revPBE calculations in SIESTA 5.4.2 are used to find the pressure at which the minimum direct gap of InAlSb2 (R3m) equals 0.778 eV to within 0.030 eV. The atomic positions and cell shapes had already been relaxed with PBE, not with the method used for these calculations. Runs are available at 0, 1, 2 and 4 GPa and at no other settings.

At 0 GPa, the starting point, the calculation yields 0.298 eV. With the starting setting at the edge of what is available and its result below the target, the search can only proceed in one direction. It moves to 2 GPa, where the calculation returns 0.567 eV. Drawing a straight line through the last two points puts the target near 3.6 GPa. We run the closest available setting, 4 GPa, and obtain 0.798 eV. This is within the tolerance, so the search is complete.